# Selecting from crystals of space group R-3m by minimum optical phonon frequency

Which of 12 crystals of space group R-3m has a minimum optical phonon frequency of 48.05 cm⁻¹, to within 4.00 cm⁻¹? To answer this, the minimum optical phonon frequency is calculated for one candidate at a time, with PET-MAD-S 1.6 in UPET.

The following table shows the bulk modulus of the candidates, as found in earlier calculations.

```
candidate  bulk modulus (GPa)
Hf2Mo2CN3              247.80
InCuTe2                 57.21
KLuF4                   59.46
Pb2NCl                  58.92
Ti2Ta2VC5              236.82
Ga2CS                  147.57
SrMgS2                  62.69
AgSn2As2                50.17
Zr2Hf2PC3              190.29
Ag3Au2                 106.07
SrCdF4                  90.93
V2SiC                  177.24
```

Within crystals of space group R-3m, earlier calculations suggest that a higher bulk modulus usually comes with a higher minimum optical phonon frequency. That tendency guides which candidate is tried next.

The search begins with KLuF4, for which the calculation gives 84.66 cm⁻¹.

That is too high, so the next candidate is a crystal with a lower bulk modulus: AgSn2As2, whose bulk modulus is 50.17 GPa. It gives 47.69 cm⁻¹.

The result fits the target, so this is the crystal in question. In all, two runs were made.